Using the unnamed code with HSE06, we locate the biaxial strain in the (10-10) plane at which Nb2AlN (P6_3/mmc) reaches a mean nearest-neighbour distance of 2.327 Å to within 0.002 Å. The available settings are limited to -2.4, -1.2, 0, +1.2 and +2.4 %.

The first run, at 0 %, gives 2.341 Å. So far the result is too high. From physics, stretching a crystal usually moves its atoms apart. This points to -2.4 %, and the run gives 2.317 Å. A linear estimate from the last two runs places the target near -1.4 %. We run the closest available setting, -1.2 %, and obtain 2.328 Å. This satisfies the tolerance, and the search concludes.

The table below lists all runs described above in the order in which we performed them.

| strain (%) | mean nearest-neighbour distance (Å) |
|---|---|
| 0 | 2.341 |
| -2.4 | 2.317 |
| -1.2 | 2.328 |